For Ti3V2N5 (R-3m), a density of 6.10 g/cm³ is targeted, with a tolerance of 0.02 g/cm³. The pressure is varied, and each setting is calculated with PBEsol in VASP 6.6.1. Each calculation must use one of the settings 0, 5, 10, 15 and 20 GPa. Settings outside this list are not available.

The initial setting is 0 GPa. It gives 5.85 g/cm³. It is known that pressure raises the density. With the current value too low, this fixes the side on which the next setting lies. The run at 10 GPa gave 6.03 g/cm³.

Following a straight line through the two latest results, the target should lie near 13.9 GPa. The run is made at 15 GPa and yields 6.11 g/cm³. At 15 GPa, the value 6.11 g/cm³ lies within the tolerance. The search ends after three runs.

For reference, the following table gathers the runs in their original order.

```
pressure (GPa)  density (g/cm³)
0                          5.85
10                         6.03
15                         6.11
```